The question considered here is the pressure at which Si (Ia-3) attains a volume per atom of 18.14 Å³, with a tolerance of 0.05 Å³. Calculations with PBE, carried out in ABINIT 10.8.3, are used to answer it. Calculations are available only at 0, 1.5, 3 and 4.5 GPa.

Starting at 0 GPa, the calculation gives 18.48 Å³. So far the result is too high. It is known that pressure lowers the volume per atom. The search therefore moves to 3 GPa, and the result there is 17.82 Å³. A linear estimate from the last two runs places the target at about 1.5 GPa. The run is made at 1.5 GPa, the nearest available setting, and gives 18.12 Å³. This lies within the tolerance, and no further runs are required.